Matching a wanted effective hole mass among crystals of space group C2

I had 16 crystals of space group C2 and wanted one with an effective hole mass of 1.9 mₑ, give or take 0.1 mₑ. Using mBJ in VASP 6.6.1, I calculated the effective hole mass for one candidate after another. All structures were first relaxed with r2SCAN, and the calculations start from those.

Earlier calculations already give the band gap of each candidate, and I have collected them in the table below.

| candidate | band gap (eV) |
|---|---|
| Ta3NbN4 | 0.7 |
| GaIn3Hg2Se8 | 1.6 |
| ZnGe2SnO7 | 4.0 |
| Mg2GeSnAs2P2 | 1.9 |
| Cu2B2SeS3 | 2.1 |
| Ta2Pb3O8 | 4.1 |
| CdSi2SnO7 | 4.8 |
| Si11Sn | 1.1 |
| CaAgAuSiS4 | 1.7 |
| Y2TaNbO8 | 4.5 |
| AlGaCu2Te2Se2 | 1.2 |
| Si11C | 1.0 |
| Cu5Ag3O4 | 0.8 |
| Mg3Zn3Al4N8 | 3.0 |
| AlInHgTe2S2 | 1.6 |
| Cu5Au3O4 | 0.5 |

Earlier results offer a useful hint for crystals of space group C2. Those with a larger band gap mostly also have a larger effective hole mass, so I chose with that in mind. I started with Ta2Pb3O8, which gives 1.6 mₑ. The value is too low, so the next candidate has a larger band gap: CdSi2SnO7, at 4.8 eV, giving 1.9 mₑ. With this, the search is over: this crystal is the one I was after.